Finding the strain along [100] under uniaxial stress at which Pt8Si5Ge3 (Pm) has the desired volume per atom

This search concerns Pt8Si5Ge3 (Pm): which strain along [100] under uniaxial stress brings its volume per atom to 15.910 Å³, within 0.007 Å³? Each run is a calculation with PBE in the unnamed plane-wave code. Runs can be carried out at the following settings only: -1, 0, +1 and +2 %.

At 0 %, the first calculation yields 15.964 Å³. It is known that stretching a crystal usually gives it more volume. With the current value too high, this points to -1 % as the next setting, which gives 15.914 Å³. This value meets the tolerance, and no further runs are needed.